## Finding the pressure that gives Sc2TiPbO6 (R32) a chosen density

Which pressure gives Sc2TiPbO6 (R32) a density of 5.936 g/cm³ within 0.020 g/cm³? Runs with PET-MAD-S 1.6+D3(BJ) in UPET answer this. Calculations can be run at 0, 3, 6 and 9 GPa and at no other settings.

Run 1 at 0 GPa: 5.808 g/cm³. The result is too low, and pressure raises the density. The search therefore continues with 3 GPa, giving 5.946 g/cm³. That matches 5.936 g/cm³ within tolerance, and the search stops here, after two runs. Exactly 5.936 g/cm³ lies at about 2.78 GPa, interpolated between runs.